Question: for which biaxial strain in the (0001) plane is the density of MnRuAs (P-62m) equal to 9.21 g/cm³, within 0.02 g/cm³? I settle it with calculations at the PBEsol level in GPAW 26.7.0. I can only carry out calculations at -3, -1.5, 0, +1.5 and +3 % and at no other setting.

The first run, at 0 %, gives 8.95 g/cm³.

The result is too low. I know that stretching a crystal usually lowers its density, so the next setting is -1.5 %. It gives 9.08 g/cm³.

A straight line through the last two runs reaches the target at about -3.0 %. The nearest available setting is -3 %, which gives 9.20 g/cm³.

This is within the tolerance, so the search ends here after three runs.

The table below lists every run I made, in the order I made them.

```
strain (%)  density (g/cm³)
0                      8.95
-1.5                   9.08
-3                     9.20
```